HSE03 calculations in VASP are used to find, among 11 crystals of space group R3m, one with a band gap of 1.86 eV. A result within 0.06 eV counts as a match. Candidates are calculated one by one. Before these calculations, each structure had been relaxed with PBE.

The mean atomic mass is available for all candidates before the search. The list follows.

| candidate | mean atomic mass (u) |
|---|---|
| Ga3B2P5 | 39 |
| SnPbSeS | 109 |
| MgZnTe2 | 86 |
| Zn2Hg2TeSe2S | 106 |
| TiSiC2 | 25 |
| Ga4As3P | 67 |
| In2AsP | 84 |
| Al5As2P3 | 38 |
| Ga3In2P5 | 59 |
| MgHgTeSe | 108 |
| ZnHgSeS | 94 |

Among crystals of space group R3m, those with a higher mean atomic mass mostly have a smaller band gap. The search uses this as a guide.

First candidate: Ga3B2P5, with a band gap of 1.25 eV. Below the target. The search turns to TiSiC2, whose mean atomic mass is 25 u, a lower value. Its result is 1.87 eV. The search ends with this crystal, after two runs. Its result is within the tolerance.